I am looking for the strain along [11-20] under uniaxial stress at which the mean nearest-neighbour distance of WSiC2 (P6_3mc) comes to 1.9398 Å (within 0.0006 Å), using PBE in VASP 6.6.1. I can only run calculations at the following settings: -3, -1.5, 0, +1.5 and +3 %.

I started at +1.5 %, which gives 1.9416 Å. The value so far was too high. Since stretching a crystal usually moves its atoms apart, I moved to -1.5 %, on the side this points to, and obtained 1.9325 Å. Between -1.5 % and +1.5 % the value must pass the target, so I calculated at 0 % next and got 1.9401 Å. With that, the target of 1.9398 Å is met within the tolerance, after three runs in total.